This memo records a search for the share of O replaced by N at which TiIrO4 (Cmmm) reaches a lattice parameter a of 6.4302 Å, give or take 0.0020 Å. All runs use r2SCAN in the unnamed code. For this check, calculations are possible at 0, 3.12, 6.25 and 12.5 % only, and I cannot add intermediate settings.

The first run, at 6.25 %, gives 6.4339 Å.

This is above the target, but one run alone does not show the trend. The second run, at 0 %, gives 6.4246 Å.

A straight line through the last two runs reaches the target at about 3.8 %. The nearest available setting is 3.12 %, which gives 6.4291 Å.

That is within tolerance, so I stopped there.

The complete run log, in order of execution, is as follows.

| share replaced (%) | a (Å) |
|---|---|
| 6.25 | 6.4339 |
| 0 | 6.4246 |
| 3.12 | 6.4291 |